We have 13 crystals of space group C2/m and want one with a volume per atom of 12.807 Å³, give or take 0.200 Å³. Each candidate gets its own SevenNet-0 calculation in SevenNet. The mean atomic mass of every candidate is already known, as the table below lists.

| candidate | mean atomic mass (u) |
|---|---|
| Fe2Co2Ni | 58 |
| Ti2NbN3 | 38 |
| La4GaCuO8 | 58 |
| Y5Mo2O12 | 44 |
| Li4HgGeO4 | 36 |
| Sn6Te5Se | 119 |
| Sc3Al2InN6 | 32 |
| HfTi2MoO8 | 42 |
| TaNb3C2N2 | 64 |
| TiTa2Nb2N5 | 67 |
| Mg5HgO6 | 35 |
| ZrSi2GeO8 | 29 |
| Ti4Pb2O9F2 | 46 |

Earlier data on crystals of space group C2/m suggest that the mean atomic mass and the volume per atom rise together: a higher mean atomic mass mostly comes with a larger volume per atom. The choice of candidates follows this. ZrSi2GeO8 goes first, with a volume per atom of 9.638 Å³. The result falls short. The next candidate, HfTi2MoO8, has a higher mean atomic mass of 42 u and yields 11.630 Å³. A linear estimate from the last two results points to a mean atomic mass near 50 u. The closest candidate left is Ti4Pb2O9F2, at 46 u, which yields 12.911 Å³. This is the crystal the search is after, found after three runs.